This study seeks the biaxial strain in the (001) plane that brings the density of Cd3Ni3Au2 (Pmmm) to 11.63 g/cm³, within 0.01 g/cm³, by means of PBE calculations with SIESTA. Calculations could be carried out only at -0.8, 0, +0.8 and +1.6 %.

The search starts at 0 % and returns 11.70 g/cm³. The value obtained so far is too high. Since stretching a crystal usually lowers its density, the next run used +1.6 %, which gave 11.57 g/cm³. A linear estimate from the last two runs gives about +0.86 %. The nearest setting that can be used is +0.8 %, yielding 11.63 g/cm³. With this result inside the tolerance, the search is complete after three runs in total.